# FeCoNiPt (Pmmm): setting the mean nearest-neighbour distance by adjusting the biaxial strain in the (001) plane

The aim was a mean nearest-neighbour distance of 2.614 Å for FeCoNiPt (Pmmm), within 0.002 Å, by adjusting the biaxial strain in the (001) plane. All runs were PBE calculations in GPAW. I should mention that I'm limited to -2, -1, 0, +1 and +2 %, and runs at any other setting aren't possible.

A first calculation at 0 % came out at 2.583 Å. Because stretching a crystal usually moves its atoms apart, a value that is too low tells you which side of the range to search. I therefore went to +1 % and got 2.609 Å. Still short of the target, though heading the right way, so I pushed on to +2 % and got 2.613 Å. That falls within the tolerance, so no further runs were needed.